At which strain along [1-100] under uniaxial stress does the volume per atom of Ti3SiC2 (P6_3/mmc) reach 11.70 Å³, within 0.01 Å³? You answer this with PBEsol calculations in Quantum ESPRESSO 7.5. Only the settings -0.5, 0, +0.5 and +1 % are available for runs.

The search begins at 0 %, which gives 11.74 Å³. The current value is too high. From physics we know that stretching a crystal usually gives it more volume, so -0.5 % is the sensible next choice. It yields 11.70 Å³. With this result the search is complete.